We search 9 crystals that contain tantalum for a formation energy of −0.58 eV/atom within 0.10 eV/atom, running SevenNet-l3i5 in SevenNet for one candidate after another. For each candidate, the mean nearest-neighbour distance is already known from previous calculations:

```
candidate,structure,mean nearest-neighbour distance (Å)
TiTa2CrW2,C2/m,2.7089
TaNbAl2O8,I-4,1.8352
Zr2TaC3,P-6m2,2.2250
Ta2O5,C2/c,1.9081
KLiTaNbO6,C2,2.0570
TaMn2Al,Heusler,2.5947
TiTaNbSi3,I4mm,2.5624
TiTaB2,R-3m,2.2756
ZrTa2CN2,Cm,2.1220
```

For crystals that contain tantalum, earlier results link a larger mean nearest-neighbour distance to a higher formation energy in most cases. This trend guides which candidate is tried next.

1. For Ta2O5, the first candidate, the calculated formation energy is −2.83 eV/atom.
2. The value falls short. TiTaNbSi3, with a larger mean nearest-neighbour distance of 2.5624 Å, is tried next and gives −0.32 eV/atom.
3. Since the value is too high, we choose TiTaB2, whose mean nearest-neighbour distance is smaller at 2.2756 Å. The result is −0.58 eV/atom.

After three runs, TiTaB2 reaches −0.58 eV/atom and so matches −0.58 eV/atom.